This study searches for the pressure that brings the lattice parameter a of Ta3Ru5W2 (P2/m) to 6.934 Å, to within 0.006 Å, using PBE calculations in GPAW. Runs can be performed at 0, 4, 8, 12 and 16 GPa, and at no settings in between.

We start at 0 GPa, where the calculation yields 6.964 Å. At this point the result is too high. It is known that pressure usually shortens the lattice parameters. This points the search toward 4 GPa, where the value is 6.930 Å. This meets the target of 6.934 Å within the tolerance, so the search stops after two runs.